# Selecting by density from a set of crystals of space group Pm-3n

Problem: among 10 crystals of space group Pm-3n, find one with a density within 0.3 g/cm³ of 3.6 g/cm³. Method: PBE, in VASP 6.6.1, calculating one candidate after another. The table below lists the candidates with their mean atomic mass, which is already known.

| candidate | mean atomic mass (u) |
|---|---|
| W | 183.8 |
| SnF3 | 43.9 |
| RuB3 | 33.4 |
| RbSi3Ge3 | 55.4 |
| Mo | 96.0 |
| K | 39.1 |
| GaP | 50.3 |
| GaN | 41.9 |
| GaAs | 72.3 |
| Ni | 58.7 |

Among crystals of space group Pm-3n, a higher mean atomic mass mostly goes with a higher density, according to earlier results. This helps us choose the next candidate.

1. Our first choice is W, which gives 18.6 g/cm³.
2. The result is above the target. The next candidate should have a lower mean atomic mass, so we take GaP (50.3 u) and obtain 3.2 g/cm³.
3. A straight line through the last two results puts the target at a mean atomic mass of about 53.8 u. Of the remaining crystals, RbSi3Ge3 comes nearest (55.4 u), and it gives 3.8 g/cm³.

The result fits the target of 3.6 g/cm³, so this is the crystal we wanted. In all, the search took three runs.